Picking out one of the crystals of space group P2/m that contain palladium by its volume per atom

This search asks which of 14 crystals of space group P2/m that contain palladium reaches a volume per atom of 11.4 Å³, within 0.5 Å³. We use PBEsol in VASP and calculate one candidate at a time. For each candidate we already know the mean atomic mass, as the following table shows.

| candidate | mean atomic mass (u) |
|---|---|
| Co4PdPt2Rh | 104.4 |
| InAu2PdSn4 | 136.3 |
| NiPdTe4 | 112.6 |
| CoCuPd2O4 | 49.9 |
| FeCo2Pd | 70.0 |
| CdAuPdPt | 152.7 |
| CoNiPdPt | 104.8 |
| PdPtTe2Se2 | 119.1 |
| In2Au3Pd2Sn3 | 139.0 |
| CoNiPd2O4 | 49.3 |
| CoNi2Pd | 70.7 |
| CoNiPd2 | 82.6 |
| In2Au3Pd2Ge3 | 125.1 |
| In2Au3Pd2Si3 | 111.8 |

For crystals of space group P2/m that contain palladium, earlier results show that the mean atomic mass and the volume per atom mostly rise together, so that a higher mean atomic mass goes with a larger volume per atom. We used this trend to pick the next candidate. First we calculate CdAuPdPt, which gives 16.2 Å³. That lies above the target, so we move to PdPtTe2Se2, which has a lower mean atomic mass of 119.1 u. The calculation gives 22.0 Å³. The result for PdPtTe2Se2 does not fit the rule of thumb, since it lies further from the target than before. More than the mean atomic mass must play a part, so we keep searching. We need to bring the value down, so the next crystal should have a lower mean atomic mass. We pick CoNiPd2O4 (49.3 u) and get 10.3 Å³. If the result changes linearly with the mean atomic mass through the last two points, the target lies at about 55.9 u. We therefore take CoCuPd2O4, whose mean atomic mass of 49.9 u is the closest left, and get 10.5 Å³. This is too low, so we next take a crystal with a higher mean atomic mass: FeCo2Pd, whose mean atomic mass is 70.0 u. It gives 11.8 Å³. With this result the crystal meets the requirement, and the search stops.